### Finding the share of Ge replaced by Si that gives Pd2Ge (P-62m) a chosen mean nearest-neighbour distance

We want the mean nearest-neighbour distance of Pd2Ge (P-62m) at 2.5207 Å, within 0.0030 Å. Calculations with PBEsol in VASP tell us which share of Ge replaced by Si achieves this. Here the calculation accepts only a few settings, namely 0, 33.3, 66.7 and 100 %.

The first run, at 33.3 %, gives 2.4802 Å. That is too low, and one run does not show which way to go, so we try 0 %. It gives 2.5201 Å. We are now within the tolerance, so no further run is needed. The search takes two runs in total.